This section determines the pressure at which HfCdB2O6 (R-3) has a volume per atom of 10.59 Å³, within 0.02 Å³, using PBEsol in Quantum ESPRESSO. For this search, the permitted settings are 0, 1.5, 3, 4.5 and 6 GPa and no others.

The first run, at 0 GPa, gives 10.83 Å³.

It is known that pressure lowers the volume per atom. As the current value is too high, the next setting is 3 GPa, and it gives 10.60 Å³.

With this, the search is complete after two runs.